### Screening sheets that contain sulfur by ionisation energy

The question is which of 9 sheets that contain sulfur reaches an ionisation energy of 6.613 eV, to within 0.020 eV. Each candidate is calculated separately with PBE0@PBE, using GPAW 26.7.0. All structures had first been relaxed with r2SCAN. The properties were then calculated with another method. The following table gives the band gap of the candidates, taken from earlier calculations.

```
candidate   band gap (eV)
In2SeS              3.055
GaS                 3.947
Sn3Se4S2            2.319
ZrHf3SeS7           2.704
ZrHf3Se6S2          2.159
ZrHf3Se5S3          2.168
PtSnS4              2.780
InS                 3.255
ZrHf3S8             2.885
```

Earlier results for sheets that contain sulfur show that those with a larger band gap mostly have a higher ionisation energy. This rule guides the choice of the next candidate. The first calculation is for Sn3Se4S2 and gives 7.019 eV. Too high. Following the rule of thumb, we pick ZrHf3Se6S2, with a smaller band gap of 2.159 eV. The result is 6.559 eV. Linear estimate: a band gap of about 2.178 eV. Nearest candidate left: ZrHf3Se5S3, with 2.168 eV. Result: 6.613 eV. This crystal meets the target of 6.613 eV within the tolerance. The search ends here, after three runs.